Calculations with GLLB-SC in GPAW 26.7.0 are run on 12 crystals of three elements, one after the other, until one has a band gap of 2.474 eV within 0.200 eV. Before these calculations, all structures had been relaxed with PBEsol.

The table below gives the known mean atomic mass for each candidate.

| candidate | mean atomic mass (u) |
|---|---|
| MgZn5S6 (P3m1) | 45 |
| Cd2TeSe (R3m) | 108 |
| ZrGe2N4 (R3m) | 42 |
| CuPN2 (I-42d) | 31 |
| RbAgO (I4/mmm) | 70 |
| ZnSiO3 (C2/m) | 28 |
| NaZnF3 (Pnma) | 29 |
| MgSiO3 (C2/m) | 20 |
| NaNbO3 (R3c) | 33 |
| MgZn3S4 (Pm) | 44 |
| Si2PbN4 (Imma) | 46 |
| GaInO3 (R-3) | 47 |

Earlier results for crystals of three elements show that those with a higher mean atomic mass mostly have a smaller band gap. This guides the choice.

The search begins with MgZn3S4. The calculated band gap is 4.084 eV.

The result exceeds the target. We move to RbAgO, with a higher mean atomic mass of 70 u, and get 3.696 eV.

This is too high. A crystal with a higher mean atomic mass is next: Cd2TeSe, with 108 u. It gives 0.824 eV.

The search ends without a match. Based on the results so far and the search rule, the wanted crystal should have a mean atomic mass between 70 u and 108 u. No untried candidate falls in that range. The closest result was for RbAgO, at 3.696 eV.